We search 10 crystals that contain sulfur for a mean nearest-neighbour distance of 2.582 Å, within 0.020 Å. One candidate is calculated at a time, with r2SCAN in VASP. The table lists the mean atomic mass of each candidate. These values are already known.

| candidate | structure | mean atomic mass (u) |
|---|---|---|
| SO3 | R-3c | 20 |
| Mg2Cd2TeS3 | Pmmm | 62 |
| CsTaS3 | P6_3mc | 82 |
| Be2SeS | P-4m2 | 32 |
| Mg3SnTe2S2 | P4/mmm | 64 |
| CdAgAsS3 | Cc | 65 |
| Ti2WMoSe2S2 | P3m1 | 75 |
| Mg2Cu4Se3S3 | P3m1 | 53 |
| TiCu4GeSe3S3 | Cm | 59 |
| Zn12Te10SeS | P1 | 90 |

In earlier results for crystals that contain sulfur, the mean atomic mass and the mean nearest-neighbour distance mostly rise together. A higher mean atomic mass points to a larger mean nearest-neighbour distance. This guides the search. We start with Mg2Cu4Se3S3. It gives 2.330 Å. This falls short. The next candidate, CdAgAsS3, has a higher mean atomic mass of 65 u. Its result is 2.354 Å. Below the target, so we move to a higher mean atomic mass. CsTaS3 has 82 u and gives 2.593 Å. This crystal meets the target of 2.582 Å. The search ends here.